**Finding the pressure that gives LiGe2BiO6 (P4/mmm) a desired lattice parameter c**

At which pressure does the lattice parameter c of LiGe2BiO6 (P4/mmm) come to 7.638 Å, within a tolerance of 0.007 Å? To answer this, a series of PET-OMat-S calculations was run in UPET 0.3.1. Calculations are available only at 0, 3, 6, 9 and 12 GPa, so the answer can be given only in terms of these settings.

The first setting tried is 0 GPa, which gives 7.681 Å.

The present value is too high. Given that pressure usually shortens the lattice parameters, the appropriate step is towards 3 GPa, and the run at that setting returned 7.640 Å.

The search concludes at 3 GPa with a value of 7.640 Å, meeting the target of 7.638 Å after two runs.